Pressure and the density of ZnTe (P6_422)

The pressure required for ZnTe (P6_422) to have a density of 6.52 g/cm³, within a tolerance of 0.04 g/cm³, is found through a series of SevenNet-l3i5 calculations in SevenNet 0.13.0. Runs can be carried out at 0, 2, 4, 6 and 8 GPa, and at no other setting.

At 0 GPa, the initial run gives 6.01 g/cm³. It is known that pressure raises the density. As the result so far is too low, the search moves to 2 GPa, where the value is 6.24 g/cm³. By a linear estimate through the last two points, the target lies at about 4.4 GPa. The next run therefore uses 4 GPa and gives 6.44 g/cm³.

The last step did not go far enough, so 8 GPa follows, with a result of 6.79 g/cm³. As 4 GPa and 8 GPa give results on either side of the target, the next setting is 6 GPa. It yields 6.62 g/cm³. The search concludes without success. The target of 6.52 g/cm³ lies between the values for the adjacent settings 4 GPa and 6 GPa, and both miss it by more than the tolerance. The closer value, 6.44 g/cm³, belongs to 4 GPa. A linear estimate puts the required setting at about 4.9 GPa.